**Setting the transverse strain of TiRh (P4/mmm) through the choice of strain along [001] under uniaxial stress**

We want the strain along [001] under uniaxial stress at which TiRh (P4/mmm) has a transverse strain of −1.03 %, to within 0.10 %. The runs use r2SCAN in GPAW. The available settings are -3, -1.5, +1.5 and +3 %. There are no runs at any other setting.

We start at +1.5 %. That gives −0.55 %.

Current value: too high. The physics says that a crystal that is stretched in one direction usually shrinks across it, so the next setting is +3 %, and it yields −1.05 %. Inside the tolerance. The search finishes after two runs.